This section determines, by calculation with PBE in VASP, the shear strain between [0001] and [11-20] that gives AlPO4 (P3_221) a band gap of 5.527 eV to within 0.007 eV. At settings other than 0, +2.25, +4.5 and +6.75 %, no runs could be done.

The first run, at 0 %, gives 5.611 eV. The value from the first run is too high, and that run used the extreme setting. Accordingly, the search continues on the one remaining side with +4.5 %, which gives 5.529 eV. The deviation from the target is now within the tolerance, and the search is concluded.